# Biaxial strain in the (001) plane required for a target minimum direct gap in AlSb (zinc blende)

For AlSb (zinc blende), the biaxial strain in the (001) plane that gives a minimum direct gap of 1.531 eV within 0.009 eV is determined with LDA, using Elk. Runs are restricted to -4.5, -3, -1.5 and 0 %.

A first run is made at 0 % and gives 1.451 eV. −3 % was chosen next and gave 1.558 eV. It was selected because the first run, made at an extreme setting, gave a value that was too low, which leaves only the settings on one side. The target is enclosed by the runs at −3 % and 0 %, so −1.5 % is calculated next and gives 1.511 eV. 1.531 eV is bracketed by the results for −3 % and −1.5 %, two neighbouring settings, but neither result is within the tolerance, so no setting is found. The nearest result, 1.511 eV, was obtained for −1.5 %. Interpolation along a straight line between the two gives about −2.1 %.